Goal of this workflow: a strain normal to the plane of -1.4 % (within 0.3 %) for CoRh2O4 (spinel), reached by adjusting the biaxial strain in the (001) plane. Each run is a MACE-MPA-0 calculation in MACE 0.3.16. The settings available for a run are -2, -1, +1 and +2 %, and nothing in between.

The first run, at -2 %, gives 2.7 %. The result so far is too high. Since a crystal that is stretched in a plane usually gets thinner across it, the next run moves to -1 %, which gives 1.3 %. A straight line through the last two runs reaches the target at about +0.9 %. The nearest available setting is +1 %, which gives -1.3 %. The result falls within the tolerance, which completes the search.